This part concerns MnAlInNi (P4/mmm). Using MACE-MPA-0 calculations in MACE, I search for the biaxial strain in the (001) plane at which its density is 7.11 g/cm³, give or take 0.01 g/cm³. Runs are possible only at 0, +1, +2 and +3 %, so the answer has to come from these settings.

My first calculation was at +1 %. The result is 7.20 g/cm³. The value so far was too high. Since stretching a crystal usually lowers its density, I moved to +3 %, on the side this points to, and obtained 7.10 g/cm³. This result lies within the tolerance, and I ended the search at this point. An interpolation between the runs places the setting for exactly 7.11 g/cm³ near +2.80 %.